Calculations with PBEsol in the unnamed code were used to find which of 9 crystals that contain silver has a maximum zone-centre phonon frequency without LO shift of 181.24 cm⁻¹, within 20.00 cm⁻¹. We calculated one candidate at a time.

For all candidates, the mean atomic mass is known in advance, as listed below.

| candidate | mean atomic mass (u) |
|---|---|
| AlAgS2 (P6_3/mmc) | 49.7 |
| AgP2 (P2_1/c) | 56.6 |
| TlAgS (Pnma) | 114.8 |
| AlAgO2 (P6_3/mmc) | 41.7 |
| Ag2O (antifluorite) | 77.2 |
| InAg5 (P-62m) | 109.0 |
| TlAgSe (Pnma) | 130.4 |
| AlAgSe2 (P6_3/mmc) | 73.2 |
| Ag2BiSbO4 (C2) | 76.3 |

Among crystals that contain silver, a higher mean atomic mass mostly goes with a lower maximum zone-centre phonon frequency without LO shift, according to earlier results. We use this to guide the search.

AlAgSe2 was calculated first and gave a maximum zone-centre phonon frequency without LO shift of 388.13 cm⁻¹. Since the value was above the target, we chose a crystal with a higher mean atomic mass. The choice was InAg5, at 109.0 u, which gave 169.85 cm⁻¹. It is therefore the crystal that was looked for. The search required two runs.